### A wanted strain normal to the plane for Sr2MgCd3Bi2Sb2 (Cm): finding the right biaxial strain in the (001) plane

At which biaxial strain in the (001) plane does the strain normal to the plane of Sr2MgCd3Bi2Sb2 (Cm) come to 0.6 %, within 0.1 %? This is found out here by a series of calculations with r2SCAN, carried out in the unnamed code. For this question, the settings at which runs can be carried out are -1.6, -0.8, +0.8 and +1.6 %, and no others.

To begin with, a calculation is made at -1.6 %. It gives 1.4 %. A value that is too high has been obtained. As a crystal that is stretched in a plane usually gets thinner across it, the next run is made at -0.8 %. This run yields 0.7 %. The target is therefore met within the tolerance, and the search ends here after two runs.